### Search over strain along [11-20] under uniaxial stress for a given band gap of Ge4SnTe4S (R3m)

Using CP2K with rev-vdW-DF2, a series of runs is made to locate the strain along [11-20] under uniaxial stress at which the band gap of Ge4SnTe4S (R3m) matches 0.468 eV to within 0.006 eV. Only the settings 0, +0.5, +1 and +1.5 % are available for these runs.

The search begins at 0 %, where the value is 0.580 eV. Next is +0.5 %, which gives 0.546 eV. It was chosen because the first run, at an extreme of the range, gave a value above the target, so only one side of the range was left to search. The last two points, joined by a straight line, meet the target at around +1.65 %. Taking the nearest available setting, +1.5 %, the result is 0.466 eV. This is within tolerance of the target, so the search ends here.